The question was which of these 13 crystals of space group Cmmm reaches a refractive index of 1.57, give or take 0.03. I worked through them one by one with PBEsol in the unnamed plane-wave code. From earlier calculations, the band gap of each candidate is already known:

| candidate | band gap (eV) |
|---|---|
| SnSiO4 | 2.11 |
| KTaO3 | 2.19 |
| RbKAl2Br8 | 2.23 |
| YSc2F9 | 6.34 |
| RbKAl2Cl8 | 3.63 |
| Sc2BiF9 | 4.54 |
| BaCaO4 | 2.38 |
| Ba3Ti2SnO9 | 2.37 |
| BaSrO4 | 2.40 |
| RbKAl2F8 | 7.04 |
| CaMgC4 | 1.69 |
| HfSiSn2O8 | 2.17 |
| RbKAl2H8 | 2.15 |

For crystals of space group Cmmm, previous results suggest that a larger band gap tends to mean a lower refractive index, and I picked candidates accordingly. I began with YSc2F9 and found a refractive index of 1.47. Too low. Next I took Sc2BiF9, whose band gap is smaller (4.54 eV), and got 1.55. So this one fits, and I did not need to look further.